### Finding the share of Ga replaced by Tl that gives Ga5In3C6 (Pm) a target volume per atom

This brief looks for the share of Ga replaced by Tl at which Ga5In3C6 (Pm) has a volume per atom of 17.89 Å³, to within 0.20 Å³. The calculations use PET-MAD-S 1.6 and are run with UPET. For reference, the available settings are 0, 20, 60, 80 and 100 %, and no others.

The first run, at 20 %, gives 15.45 Å³. This is too low. One run does not show which way to go, so a second run is made at 0 %. It gives 14.50 Å³. The last two points define a straight line that meets the target at about 71 %. At 80 %, the closest available setting, the value is 17.78 Å³. This lies within the tolerance, so the search ends after three runs.